**Control of volume per atom in B2PN (P3m1) by strain along [1-100] under uniaxial stress**

Problem: determine the strain along [1-100] under uniaxial stress that gives B2PN (P3m1) a volume per atom of 8.62 Å³ ± 0.01 Å³. Method: LDA, as run in SIESTA. Runs can be carried out at -1, -0.5, 0, +0.5 and +1 %, and at no other setting.

Starting at 0 %, the calculation gives 8.58 Å³. The current value is too low, and stretching a crystal usually gives it more volume. Accordingly, +1 % is chosen next. It gives 8.65 Å³. A straight line through the last two runs reaches the target at about +0.57 %. The nearest available setting is +0.5 %, which gives 8.61 Å³. The target is reached at +0.5 %, with 8.61 Å³, after three runs in total.